**Reaching a wanted minimum direct gap in W2MoO9 (Cmmm) by adjusting the pressure**

Our aim is to find the pressure at which W2MoO9 (Cmmm) has a minimum direct gap of 0.954 eV, within 0.004 eV. To this end we carry out a series of RPBE calculations in SIESTA. Here the choice is limited: a run can be performed at 0, 2.5, 5, 7.5 and 10 GPa, and at no other setting.

At 0 GPa, the first calculation gives a value of 0.907 eV. The first run was made at one end of the range of settings, and its value came out too low. Only settings on one side of it are left to try, so we turn next to 2.5 GPa, which gives 0.932 eV. The straight line through the two most recent runs crosses the target at about 4.7 GPa. Taking the closest available setting, 5 GPa, we find 0.955 eV. That falls within the tolerance, so no further runs are needed, and the search is complete after three runs.